Searching among crystals that contain cadmium for a crystal with a chosen formation energy

Among 10 crystals that contain cadmium, one with a formation energy of -1.39 eV/atom within 0.08 eV/atom is sought. The calculations use PET-MAD-S 1.6+D3(BJ) in UPET, one candidate at a time.

Each candidate's volume per atom, taken from earlier calculations, appears in the following table.

```
candidate      structure  volume per atom (Å³)
Ca2MgCdF8           Pmm2                  12.3
ZnCdTe2            P-4m2                  31.1
Mg7CdTe2Se2S4         Pm                  25.9
Zn3CdS4             P3m1                  20.6
ZnCd2Te3          Cmc2_1                  32.2
CdF2              rutile                  15.1
Zn2Cd3Te3S2          R3m                  27.9
MgCdI4            P2_1/m                  40.2
AlCdAgHgTe4          I-4                  32.4
Al2CdS4           spinel                  19.2
```

Among crystals that contain cadmium, a larger volume per atom has mostly gone with a higher formation energy in earlier results, and the choice here follows this.

A first calculation on AlCdAgHgTe4 yields -0.39 eV/atom.

Since the result is above the target, Mg7CdTe2Se2S4 is chosen next for its smaller volume per atom of 25.9 Å³. Its result is -1.36 eV/atom.

That matches -1.39 eV/atom closely enough, so the search stops after two runs.